**Finding a target volume per atom among crystals of space group P4/mmm that contain tin**

Sought is a crystal among 14 crystals of space group P4/mmm that contain tin whose volume per atom is 24.3 Å³ (within 0.7 Å³). Candidates are calculated one after the other with PBE, using VASP. Known values of mean atomic mass for all candidates are given in the following table.

```
candidate  mean atomic mass (u)
SnPb5Se6                    136
GeSn3P                       92
Mg3IrSn2                     84
Ba2SnC6                      52
PdSn2Se5                     92
GeSnTe2                     112
CdSn5O                      103
ZnSnO2                       54
W2Sn                        162
In2SnTe2                    121
Ge2Sn                        88
Sn3S5                        65
Ge3SnTe4                    106
LiSnF4                       34
```

Previous calculations on crystals of space group P4/mmm that contain tin mostly show a larger volume per atom for those with a higher mean atomic mass. The search was guided accordingly. The first candidate is ZnSnO2, for which 14.3 Å³ is obtained. The value lies below the target, and a candidate with a higher mean atomic mass is taken: Ge3SnTe4 (106 u), which gives 28.7 Å³. The value lies above the target, and a candidate with a lower mean atomic mass is taken: Mg3IrSn2 (84 u), which gives 21.0 Å³. With the result below the target, CdSn5O is calculated next, as its mean atomic mass of 103 u is higher. This yields 33.6 Å³. The linear estimate from the last two results is a mean atomic mass of about 89 u. The remaining candidate nearest to that is Ge2Sn, at 88 u, and it gave 24.2 Å³. Since the result lies within the tolerance of the target, the search among the crystals is ended here, after five runs.